For MnFeGe (P6_3/mmc) I look for the biaxial strain in the (0001) plane at which the mean nearest-neighbour distance comes to 2.3928 Å, within 0.0010 Å, using PBEsol calculations in Quantum ESPRESSO. Keep in mind that the only settings I am able to compute are -1, -0.5, 0, +0.5 and +1 %.

At 0 % I obtain 2.3814 Å. The current result is too low. I use the fact that stretching a crystal usually moves its atoms apart, so +0.5 % is the natural next step. It gives 2.3872 Å. A linear estimate based on the last two runs points to about +0.98 %. At +1 %, the nearest available setting, the result is 2.3931 Å. With 2.3931 Å at +1 %, I have reached 2.3928 Å within the tolerance, after three runs in total.